The minimum direct gap of ZnTe (wurtzite) should come to 2.739 eV (tolerance 0.060 eV). The biaxial strain in the (0001) plane is varied, and each setting is calculated with PBE0@PBE in GPAW 26.7.0. Before these calculations, all structures had been relaxed using PBEsol. We can set up runs at -1.5, 0, +1.5 and +3 % and at no other setting.

At 0 % the result is 2.975 eV. Too high so far, and one run does not show which way to go. A second run at -1.5 % gives 2.993 eV.

Wrong direction. The next run goes to the other side, +1.5 %, and gives 2.867 eV. Right direction, too short a step. The next run at +3 % gives 2.561 eV. Neighbouring settings +1.5 % and +3 % bracket 2.739 eV, and neither result is within the tolerance. So no setting is found. +1.5 % comes closest with 2.867 eV. Interpolating linearly gives about +2.1 % for the target.